### Searching crystals of space group I4/mmm for a crystal with a given density

The search covers 17 crystals of space group I4/mmm and stops at one whose density is 7.38 g/cm³, within 0.60 g/cm³. Calculations use r2SCAN in the unnamed plane-wave code, one candidate per run.

The mean atomic mass of each candidate is already known and is listed below.

| candidate | mean atomic mass (u) |
|---|---|
| TiAl3 | 32 |
| Fe2CoPt5 | 143 |
| YSc4N5 | 34 |
| Ta8Au | 183 |
| Mg3Zn2S5 | 36 |
| La2MoO2 | 81 |
| FePt2 | 149 |
| Ba3Lu2O6 | 78 |
| TaAs2 | 110 |
| Al7Ni | 31 |
| In4Cu | 105 |
| Be12Ni | 13 |
| Tl2CuPb2O6 | 89 |
| GaSe | 74 |
| Rb3Na2Br5 | 70 |
| Al3Ru4Mo | 73 |
| HgPb2Te2Se | 158 |

Earlier results for crystals of space group I4/mmm show that those with a higher mean atomic mass mostly have a higher density. The search uses this to choose the next candidate. The first candidate is GaSe, with a density of 6.04 g/cm³. Since the value is below the target, a crystal with a higher mean atomic mass is chosen next. This is La2MoO2, at 81 u, and it gives 5.87 g/cm³. Contrary to the rule of thumb, La2MoO2 lies further from the target, which shows that mean atomic mass alone does not decide. The search goes on. To raise the result, the search moves to a higher mean atomic mass, choosing In4Cu (105 u). Its result is 7.73 g/cm³. The result is close enough to the target, and the search stops at this crystal.